Among 15 films with (110) faces, one with an ionisation energy of 6.4 eV is sought. The tolerance is 0.2 eV. Candidates are calculated one after the other with HSE06@PBE in GPAW. The crystal structures were relaxed beforehand with PBEsol. Earlier calculations give the band gap of each candidate. The table lists them.

```
candidate       crystal structure                     film  band gap (eV)
MgCdS2(110)                P4/mmm                   15.9 Å          1.143
InP(110)              zinc blende                   16.6 Å          1.681
C(110)                    diamond          5.0 Å, H-capped          3.180
AlGaInAs3(110)             C222_1                   16.5 Å          0.766
Al5In2N7(110)                   –  11 Å, In at the surface          1.396
CsBrF(110)                 I4/mmm                   12.1 Å          3.902
SiGe2Sn(110)                I-42d          6.2 Å, H-capped          1.955
LiAgTe(110)          half-Heusler                    9.2 Å          2.011
SnSiO4(110)                C222_1                   15.3 Å          4.338
Cs2SiF6(110)                Fm-3m                    9.4 Å          8.536
AgGaS2(110)                 I-42d                   16.0 Å          2.586
GaAlP2(110)                 I-42d                    9.6 Å          1.660
Si2N2O(110)                Cmc2_1                   18.8 Å          5.294
AlAgSe2(110)                I-42d                    8.4 Å          2.727
InAlSb2(110)                I-42d                    9.0 Å          1.274
```

Among films with (110) faces, a larger band gap mostly goes with a higher ionisation energy. Earlier results show this. The choice of candidate follows from it. First candidate: AlGaInAs3(110). The calculation gives 5.0 eV. Too low. The next pick is AlAgSe2(110), whose band gap is larger, at 2.727 eV. The result is 6.5 eV. This crystal is the one sought. The search ends.